Among 15 crystals that contain carbon, we look for one whose minimum direct gap is 1.425 eV, give or take 0.200 eV, using LDA in Quantum ESPRESSO 7.5 to calculate one candidate after another. What is known in advance is the mean atomic mass of each candidate, given in the following table.

```
candidate     structure  mean atomic mass (u)
GaAuC2O6            R-3                 38.67
CO2               I-42d                 14.67
SiC            wurtzite                 20.05
SiC                R-3m                 20.05
Si3GeC4            P3m1                 25.62
Si2CO6               C2                 18.24
TiSi5C6            P3m1                 21.70
SiSnC3              R3m                 36.57
Be2C       antifluorite                 10.01
CO2               Fd-3m                 14.67
Al4C3              R-3m                 20.57
SnC              P6_3mc                 65.36
ZrSi7C8            P3m1                 23.99
Al2CO             P-6m2                 20.49
Mg3TeC            Pm-3m                 42.51
```

The search is guided by earlier results for crystals that contain carbon, in which a higher mean atomic mass usually came with a smaller minimum direct gap. For Si2CO6, the first candidate, the result is 6.457 eV. The value is above the target, so the next choice is GaAuC2O6, with a higher mean atomic mass of 38.67 u, and it gives 1.376 eV. This crystal meets the target, and the search stops here.